For Mn6Fe3Si2Ge (P-3m1), the biaxial strain in the (0001) plane is sought at which the volume per atom equals 10.426 Å³ within a tolerance of 0.020 Å³. The calculations use PBEsol in VASP 6.6.1. At settings other than -2.25, -1.5, -0.75 and 0 %, no runs could be done.

The calculation at 0 % serves as a starting point and gives 10.774 Å³. The current result is too high, and stretching a crystal usually gives it more volume. This fixes the side on which the next setting is chosen. At −1.5 % the calculation gives 10.546 Å³. By a linear estimate based on the last two runs, the target lies at about −2.29 %. The next run is therefore at −2.25 %, with the result 10.437 Å³. Since this value satisfies the tolerance, the search terminates after three runs.